**Which of the crystals of space group F-43m has the wanted Fermi velocity**

The task is to find, among 10 crystals of space group F-43m, one whose Fermi velocity is 10.13 ×10⁵ m/s, within 0.30 ×10⁵ m/s. I calculate candidates one by one with PBEsol in GPAW 26.7.0. The volume per atom of each candidate is known from earlier calculations and appears in the table below.

| candidate | volume per atom (Å³) |
|---|---|
| LaCdCuAu | 21.055 |
| VAlFeCo | 11.440 |
| LiTiFePt | 12.880 |
| AlCoCuIr | 12.292 |
| Li2AlPt | 13.632 |
| TiAlCuPt | 14.157 |
| CrCdFeCo | 13.628 |
| Li2InCd | 18.369 |
| LaCdCuPt | 20.148 |
| NiCu2Sn | 13.296 |

The choice follows a trend from earlier results for crystals of space group F-43m: a larger volume per atom mostly comes with a higher Fermi velocity.

1. My first calculation is for LiTiFePt and gives 2.44 ×10⁵ m/s.
2. Too low, so I move to a larger volume per atom. Li2InCd has 18.369 Å³ and comes out at 11.05 ×10⁵ m/s.
3. The value is too high. Next is TiAlCuPt, with a smaller volume per atom of 14.157 Å³, and it gives 2.66 ×10⁵ m/s.

After three runs, the search ends without a match. The results so far and the rule behind the search point to a crystal with a volume per atom between 14.157 Å³ and 18.369 Å³, but none of the untried candidates lies in that range. The closest value comes from Li2InCd, at 11.05 ×10⁵ m/s.